Locating a given effective electron mass among crystals that contain zirconium

The question addressed was which of 8 crystals that contain zirconium would have an effective electron mass of 0.427 mₑ with a tolerance of 0.030 mₑ. Calculations with optB88-vdW in SIESTA were performed on one candidate at a time. Before these calculations, the structures were relaxed with r2SCAN.

For each candidate, the band gap obtained in earlier calculations is listed in the table that follows.

```
candidate   structure  band gap (eV)
SrZrAl2O6         R32          3.474
ZrSnPb2O6        P4mm          2.281
MgZrO3           P4mm          2.439
Ba3ZrTi2O9     P4/mmm          1.777
Ba2ZrSnO6      P4/mmm          2.084
ZrHfO4         I4_1/a          4.228
ZrSi2GeO8          P3          4.801
Sr2ZrSnO6      P4/mmm          2.469
```

The choice of candidates was guided by earlier results for crystals that contain zirconium, in which the effective electron mass was mostly larger where the band gap was larger.

For Ba2ZrSnO6, the first candidate, the calculated effective electron mass was 0.304 mₑ. As the value fell short of the target, the next candidate was MgZrO3, whose band gap was larger at 2.439 eV. The result was 0.445 mₑ. This crystal satisfied the requirement of 0.427 mₑ, and the search closed after two runs.